The task is to pick, from 13 films with (110) faces that contain iron, the one whose surface energy is 1.723 J/m² within 0.050 J/m². We work through the candidates one by one, using SevenNet-0 in SevenNet.

Earlier calculations give the mean nearest-neighbour distance for every candidate, as shown in the following table.

\begin{tabular}{lrrr}
\hline
candidate & crystal structure & film & mean nearest-neighbour distance (Å) \\
\hline
FeRh(110) & CsCl type & 10.5 Å & 2.5520 \\
CrFeCoGe(110) & F-43m & 6.0 Å & 2.3742 \\
FeHgPt2(110) & P4/mmm & 6.1 Å & 2.6403 \\
AlFeCo2(110) & Heusler & 6.0 Å & 2.4276 \\
Fe2RuPb(110) & Heusler & 8.7 Å & 2.4878 \\
Fe2PdPt(110) & Pmmm & 6.5 Å & 2.5959 \\
FeCo4(110) & I4/mmm & 3.5 Å & 2.3627 \\
MnFeNiPd(110) & P4mm & 7.6 Å & 2.4882 \\
ZnAl3FeNi3(110) & P4mm & 6.2 Å & 2.4328 \\
MnFe(110) & P4/mmm & 6.9 Å & 2.4089 \\
FeCoNi(110) & I4mm & 3.5 Å & 2.3411 \\
Fe(110) & fcc & 4.9 Å & 2.4405 \\
MnFeCo2(110) & P4mm & 5.1 Å & 2.3908 \\
\hline
\end{tabular}

Earlier results for films with (110) faces that contain iron show that those with a larger mean nearest-neighbour distance mostly have a lower surface energy. We can use this to guide our choice. Starting with Fe2RuPb(110), we get a surface energy of 0.282 J/m². The result is below the target. Following the rule of thumb, we move to a smaller mean nearest-neighbour distance and choose FeCoNi(110) (2.3411 Å), which gives 1.846 J/m². From a linear estimate through the last two points, the target lay near a mean nearest-neighbour distance of 2.3526 Å. The nearest candidate left was FeCo4(110), with 2.3627 Å. Its result was 2.008 J/m². Against our expectation, FeCo4(110) gives a result further from the target. Clearly more than the mean nearest-neighbour distance matters here, and we carry on. We are above the target, so we go to MnFe(110), whose mean nearest-neighbour distance of 2.4089 Å is larger. This gives 1.718 J/m². This lies within the tolerance, so the search ends with this crystal.